Among 14 crystals that contain hydrogen, the search looks for one whose minimum direct gap comes to 2.500 eV, give or take 0.200 eV, calculating candidates one by one with PBEsol in GPAW 26.7.0. The crystal structures used here had previously been brought to equilibrium with r2SCAN.

The following table gives the known mean atomic mass for every candidate.

| candidate | mean atomic mass (u) |
|---|---|
| MgH2 (rutile) | 9 |
| ZnBe2H6 (C222) | 10 |
| NaHSO4 (P2_1/c) | 17 |
| SrHF (P4/nmm) | 36 |
| ZnH2 (rutile) | 22 |
| CdH2 (rutile) | 38 |
| CaH2 (Pnma) | 14 |
| CaHF (P4/nmm) | 20 |
| MgHF (P4/nmm) | 15 |
| InHO2 (Pmn2_1) | 37 |
| PbHBrO (Pnma) | 76 |
| SnH5CI3N2 (Amm2) | 45 |
| BaSbH (R3m) | 87 |
| BaAsH (R3m) | 71 |

For crystals that contain hydrogen, previous calculations show that those with a higher mean atomic mass usually have a smaller minimum direct gap, and the search makes use of this trend.

For BaAsH, the first crystal tried, the result is 1.041 eV. That is too low, so the next candidate should have a lower mean atomic mass: SnH5CI3N2, with 45 u. It gives 0.721 eV. Against expectation, SnH5CI3N2 takes the value away from the target. The mean atomic mass alone cannot decide the matter, and the search goes on. Since the value is below the target, the search moves to a crystal with a lower mean atomic mass, namely NaHSO4 (17 u), which gives 5.863 eV. A linear estimate places the target at a mean atomic mass of around 35 u, so the next candidate is SrHF, whose mean atomic mass is 36 u. It gives 2.601 eV. With that, the target of 2.500 eV is met within the tolerance, and the search has found its crystal after four runs.